### Finding the biaxial strain in the (001) plane that gives Ge2SiN4 (I-42d) a chosen in-plane stress

I want to find the biaxial strain in the (001) plane at which Ge2SiN4 (I-42d) has an in-plane stress of 5.5 GPa, within 0.6 GPa. For this I use MACE-MPA-0 in MACE. My calculations are limited to the following settings: -2, -1, +1 and +2 %.

At +1 % I obtain 2.9 GPa. So far the result is too low, and I know that more stretching needs more tensile stress. That points me to +2 %. It gives 5.9 GPa. That meets the target 5.5 GPa within the tolerance, and I stop.